Here we search for one setting. What pressure brings the density of Cd3TeC (Pmmm) to 7.160 g/cm³? We accept any result within 0.020 g/cm³. The runs use VASP 6.6.1 with PBE. Keep in mind that we cannot pick any setting we like. Runs exist for 0, 1, 2 and 4 GPa and nothing else.

Run one, at 0 GPa, gives 6.675 g/cm³. So far the value is too low. Since pressure raises the density, the search moves to 2 GPa. That run gives 6.931 g/cm³. Fit a straight line to the last two points. The target falls at roughly 3.8 GPa. So we run at 4 GPa, the nearest setting. We get 7.155 g/cm³. That is within the tolerance, so the search ends.